## Looking for the right band gap among crystals that contain silicon

We're looking among 11 crystals that contain silicon for one with a band gap of 3.9 eV, to within 0.2 eV. We work through them one by one, using LDA in ABINIT 10.8.3. All structures had already been relaxed with PBEsol before these calculations. What we do know up front is the mean atomic mass of every candidate:

```
candidate          mean atomic mass (u)
NaAlSi2O6 (C2/c)                  20.21
SnSiO4 (Cmmm)                     35.13
Sc2HfSiO7 (Cm)                    37.13
Co3NiSi8 (Pm-3m)                  38.35
MgSiAs2 (I-42d)                   50.56
Sc2SiGeO7 (Cm)                    27.51
PtIr3Si3Ge (Pm)                  116.08
NiSi (P4/mmm)                     43.39
Zr2TiSiO8 (Cmm2)                  32.20
Si2GeO6 (C2)                      24.98
BaSi2 (CdI2 type)                 64.50
```

In crystals that contain silicon, the trend from earlier results is that the band gap is mostly smaller where the mean atomic mass is higher. We'll let that guide the choice.

Our first calculation is for Si2GeO6, and it gives 4.7 eV. The value being too high, the search turns to SnSiO4, which has a higher mean atomic mass (35.13 u). Its calculated value is 2.1 eV. Fitting a straight line through the last two results, we'd want a mean atomic mass of roughly 28.10 u. Sc2SiGeO7 comes closest among the rest at 27.51 u. It gives 4.4 eV. A straight line through the last two results puts the target at a mean atomic mass of about 29.17 u. The closest remaining candidate is Zr2TiSiO8, at 32.20 u, and it gives 2.1 eV. So here's where we ended up after four runs. Going by the results and the rule we searched with, the crystal we want should have a mean atomic mass between 27.51 u and 32.20 u. None of the candidates we haven't tried falls in that window, though. The closest we got was Sc2SiGeO7, at 4.4 eV.